**Matching a required ionisation energy within films with (010) faces**

The question is which of these 15 films with (010) faces has an ionisation energy of 5.98 eV, within 0.08 eV. The ionisation energy is calculated with r2SCAN in VASP, one candidate at a time. All geometries come from an earlier relaxation with LDA. The band gap of each candidate is already known from earlier calculations:

| candidate | crystal structure | film | band gap (eV) |
|---|---|---|---|
| ZnCd2Hg3Te6(010) | Cm | 20.2 Å | 1.02 |
| MgZn2S3(010) | – | 12 Å, S at the surface | 3.29 |
| GaAlAs2(010) | Cm | 6.0 Å | 1.16 |
| Sc2GeTe3Se(010) | Imm2 | 5.7 Å | 0.48 |
| PdPtSe2S2(010) | P2_1/c | 5.6 Å | 0.31 |
| V2O5(010) | Pmmn | 5.8 Å | 1.31 |
| AlGa4As5(010) | Cm | 6.0 Å | 0.41 |
| Ta2O5(010) | Cmmm | 19.3 Å | 1.37 |
| MgZn2TeS2(010) | – | 12 Å, Te at the surface | 1.70 |
| Sc2AlIn3N6(010) | C2/m | 14.3 Å | 0.82 |
| Sb4Te3S3(010) | C2/m | 8.2 Å | 1.00 |
| GaIn2AsP2(010) | Imm2 | 12.2 Å | 1.40 |
| TiO2(010) | Pnma | 9.2 Å | 3.54 |
| GaAl3As4(010) | Cm | 4.0 Å | 2.27 |
| BiSeI(010) | Pnma | 8.4 Å | 2.00 |

In earlier results for films with (010) faces, the band gap and the ionisation energy mostly rise together. A larger band gap therefore points to a higher ionisation energy, and that guides the choice.

I started with MgZn2S3(010) and got an ionisation energy of 6.23 eV.

The last result lies above the target. Going to a smaller band gap, the choice is GaAl3As4(010) with 2.27 eV, giving 5.92 eV.

The value is acceptably close to 5.98 eV, which makes this crystal the answer.